# Search over pressure for a prescribed minimum direct gap in CO2 (Pbcn)

Calculations with HSE06+D3 in VASP 6.6.1 were used to find the pressure that brings the minimum direct gap of CO2 (Pbcn) to 8.605 eV within 0.010 eV. Calculations are available only at 0, 1.5, 3 and 4.5 GPa.

The search starts at 0 GPa, with a result of 8.351 eV. An end setting was used first and its value is too low. Only one side is left to search, and 3 GPa comes next, with 8.537 eV. Drawing a straight line through the last two points places the target at about 4.1 GPa. The run at 4.5 GPa, the nearest available setting, gives 8.611 eV. This value lies within the tolerance of the target, and the search stops here.